The task is to pick out, among 8 crystals that contain mercury, one with a mean nearest-neighbour distance of 2.542 Å, within 0.008 Å. Each candidate is calculated in turn with PET-OMat-S in UPET. What is known beforehand is the mean atomic mass of each crystal, listed in the table below.

```
candidate    structure  mean atomic mass (u)
CuAgHgGeSe4       Ama2                    95
Hg2SeS           I-42d                   128
CuHgPb2O4       P4/mmm                    93
Hg2GeSe4           I-4                   113
Hg2BiCl            R3m                   161
Cd4Hg2Se5S        P3m1                   106
Hg2SeS          Pmc2_1                   128
MnHgSe2            R3m                   103
```

The choice is guided by a trend seen in earlier results for crystals that contain mercury: those with a higher mean atomic mass mostly have a larger mean nearest-neighbour distance as well.

The first candidate is Cd4Hg2Se5S, and its mean nearest-neighbour distance comes out at 2.663 Å.

That is too high, so the next candidate should have a lower mean atomic mass: CuHgPb2O4, with 93 u. It gives 2.134 Å.

A linear estimate places the target at a mean atomic mass of around 103 u, so the next candidate is MnHgSe2, whose mean atomic mass is 103 u. It gives 2.585 Å.

On a linear estimate from the last two results, the target lies at a mean atomic mass near 102 u. CuAgHgGeSe4, with 95 u, is the closest of the remaining crystals and gives 2.473 Å.

After four runs, the search ends without a match. Judging by the results gathered so far and the rule that steered the search, the crystal we are looking for should have its mean atomic mass somewhere between 95 u and 103 u, yet none of the candidates still untried falls in that window. The nearest result came from MnHgSe2, at 2.585 Å.